## Finding the pressure at which YAl5N6 (P-3m1) reaches a target minimum direct gap

Which pressure gives YAl5N6 (P-3m1) a minimum direct gap of 1.525 eV, within 0.006 eV? Runs with r2SCAN in GPAW 26.7.0 are carried out until this is settled. Each run must use one of the following settings: 0, 4, 8 and 12 GPa.

At 0 GPa, the calculation yields 1.646 eV. An initial value above the target, obtained at the limit of the range, left settings on only one side to try. Next was 8 GPa: 1.565 eV. According to a straight line through the last two points, the target lies at roughly 12.0 GPa. At 12 GPa, the nearest available setting, the value is 1.524 eV. This result lies within the tolerance of the target, and the search ends here.